Here 10 crystals that contain chromium are checked one at a time for a maximum zone-centre phonon frequency without LO shift of 212.3 cm⁻¹, to within 20.0 cm⁻¹, using SevenNet-l3i5 in SevenNet 0.13.0.

From earlier calculations, we already know the volume per atom of every candidate. The table lists them.

| candidate | structure | volume per atom (Å³) |
|---|---|---|
| CrCoTe2 | P-3m1 | 19.82 |
| Cr2In | I4/mmm | 14.49 |
| Hf4CrCN4 | R3m | 11.36 |
| Ti4Cr3N7 | C2/m | 9.36 |
| CrPd3Rh5 | Imm2 | 14.49 |
| CrMoC2 | Pmm2 | 9.48 |
| Cr2AlAs | P2_1 | 13.71 |
| ZrCrN2 | P-6 | 10.96 |
| Hf4Cr2C3N3 | Pm | 11.37 |
| CrRuCN | P6_3mc | 9.67 |

We can use a trend seen before in crystals that contain chromium: a larger volume per atom mostly comes with a lower maximum zone-centre phonon frequency without LO shift. It points to the next candidate. First up is CrRuCN, with a maximum zone-centre phonon frequency without LO shift of 673.1 cm⁻¹. That is too high, so next is a crystal with a larger volume per atom. This is Cr2In, at 14.49 Å³, and it gives 249.0 cm⁻¹. The result is too high. We move to CrCoTe2, whose volume per atom is larger at 19.82 Å³, and get 209.1 cm⁻¹. This is the one. No further candidates are needed.